## A wanted electron affinity and where to find it among films with (100) faces

In this example we search 12 films with (100) faces for an electron affinity of 1.85 eV, allowing 0.10 eV, and we calculate the electron affinity of one candidate at a time with HSE06@PBE in GPAW. The starting point for these calculations was a set of structures already relaxed with PBEsol.

Earlier calculations provide the band gap for each of the candidates, and we collect these values in the table that follows.

| candidate | crystal structure | film | band gap (eV) |
|---|---|---|---|
| BaIF(100) | P4/nmm | 9.2 Å | 4.587 |
| RbGeCl3(100) | P2_1/m | 10.9 Å | 4.725 |
| Ga5As3P2(100) | Imm2 | 3.9 Å | 2.325 |
| PbClF(100) | P4/nmm | 6.1 Å | 4.341 |
| Zr2SO3(100) | – | 10 Å, S at the surface | 2.540 |
| Ga3SbAs2(100) | Imm2 | 8.2 Å | 1.441 |
| AlGa2As2P(100) | I-4m2 | 7.9 Å | 1.752 |
| Al2InAs2P(100) | I-4m2 | 6.1 Å | 0.741 |
| SiGe4(100) | C2/m | 17.2 Å, H-capped | 1.276 |
| GaAlSb2(100) | P-4m2 | 19.6 Å | 1.141 |
| Y2O3(100) | – | 11 Å, O at the surface | 4.995 |
| ZrSe2(100) | Pca2_1 | 10.0 Å | 1.649 |

Since earlier results for films with (100) faces mostly pair a larger band gap with a smaller electron affinity, we can use the band gap to steer the search among these candidates.

For the first candidate, PbClF(100), the electron affinity comes to 2.63 eV. This is too high, so a crystal with a larger band gap is chosen next: Y2O3(100), with a band gap of 4.995 eV. It gives 1.39 eV. If we draw a straight line through the last two results, the target falls at a band gap of roughly 4.752 eV. The closest remaining candidate is RbGeCl3(100), at 4.725 eV, which yields 1.81 eV. That falls within the tolerance, so the search ends here with this crystal after three runs.